The question addressed is which of 10 crystals of space group I-4m2 that contain carbon has a formation energy of 0.816 eV/atom, within 0.040 eV/atom. The formation energy is calculated one candidate at a time with PBE in CP2K.

The following table gives the mean atomic mass, already known, for each candidate.

```
candidate   mean atomic mass (u)
Si6SnC7                    26.52
TiMoC                      51.94
Si2GeSnC2                  45.26
Si5Ge2C3                   32.17
Si3GePb4C8                 67.61
ZrSi6C7                    24.56
HfSi4Ge2C3                 47.21
Si6PbC7                    32.84
Si4Ge2PbC3                 50.08
SiGe3Pb4C8                 73.18
```

Among crystals of space group I-4m2 that contain carbon, a higher mean atomic mass has mostly been found together with a higher formation energy in earlier results. The choice of the next candidate is guided by this.

1. A first calculation was made for SiGe3Pb4C8, giving 0.980 eV/atom.
2. Since the result was too high, Si3GePb4C8 was chosen next for its lower mean atomic mass of 67.61 u. A value of 0.841 eV/atom was obtained.

Since this crystal meets the target, it is taken as the result of the search, which required two runs.